Finding the share of In replaced by Al that gives In3Ni2 (P-3m1) the wanted density

The aim is to locate the share of In replaced by Al for which In3Ni2 (P-3m1) has a density of 8.2 g/cm³, accurate to 0.1 g/cm³, and UPET calculations at the PET-OMat-S level serve this purpose. Only the settings 0, 22.2, 55.6, 77.8 and 100 % are accessible to the calculations, which restricts the comparison to these points.

A calculation at 55.6 % provides the starting value of 6.7 g/cm³. Being too low, the value calls for a second run to find the direction, and at 100 % this yields 4.8 g/cm³.

Drawing a straight line through the last two points suggests roughly 21 %, so the run is made at the nearest setting, 22.2 %, which yields 7.8 g/cm³. The last step did not go far enough, so the search advances to 0 %, obtaining 8.4 g/cm³. The target of 8.2 g/cm³ falls between the results for 0 % and 22.2 %, two neighbouring settings, and since neither is within the tolerance, the search concluded without a match. The closest result is that of 0 %, at 8.4 g/cm³, while a straight line between the two points meets the target at about 7 %.